Locating the biaxial strain in the (001) plane at which CoPd (P4/mmm) attains a given volume per atom

At what biaxial strain in the (001) plane does the volume per atom of CoPd (P4/mmm) reach 13.530 Å³, within 0.020 Å³? We answer this with MACE-MPA-0 calculations in MACE. Runs are limited to -1, 0, +1 and +2 %, and no intermediate settings are available.

At 0 %, the starting point, the result is 13.410 Å³. Physically, stretching a crystal usually gives it more volume. As the value so far is too low, the next run was made with +1 %, which yields 13.529 Å³. The target value is thus reached within the tolerance, and the search ends at this point.